Using UPET with PET-OMat-S+D3(BJ), we search for the strain along [11-20] under uniaxial stress at which the volume per atom of InSe (R3m) equals 29.17 Å³ to within 0.02 Å³. Calculations can be run only at the settings -1.6, -0.8, 0, +0.8 and +1.6 %.

At -1.6 %, the first calculation yields 29.08 Å³. We know that stretching a crystal usually gives it more volume. With the current value too low, this points to -0.8 % as the next setting, and the run there gives 29.18 Å³. Since this falls within the tolerance, the search ends after two runs. To hit 29.17 Å³ exactly, interpolation between the runs suggests a setting of about -0.880 %.